I looked for the thickness of a film with (11-20) faces at which ZrHfN2 (P-6m2) has a mean nearest-neighbour distance of 2.157 Å, within 0.003 Å. The runs used PBEsol in Quantum ESPRESSO. Keep in mind that the settings are limited to 4.7, 6.3, 7.9 and 9.4 Å.

I started at 6.3 Å. That gave 2.126 Å. That is too low. One run doesn't tell which way to go, so I ran a second one at 7.9 Å. It gave 2.156 Å. This lies within the tolerance of the target. The search took two runs.